Using PBEsol in VASP, we searched for the strain along [0001] under uniaxial stress giving a mean nearest-neighbour distance of 1.890 Å for SiC (R3m), to within 0.001 Å. Only the settings 0, +1.5, +3 and +4.5 % were accessible to the calculations.

Starting at 0 %, we obtained 1.886 Å. Because stretching a crystal usually moves its atoms apart, and the value so far was too low, we moved to +3 %. It gave 1.893 Å. Following a straight line through the previous two runs to about +1.7 %, we ran at the nearest setting, +1.5 %, and obtained 1.890 Å. That result lay close enough to the target of 1.890 Å, so no further runs were made.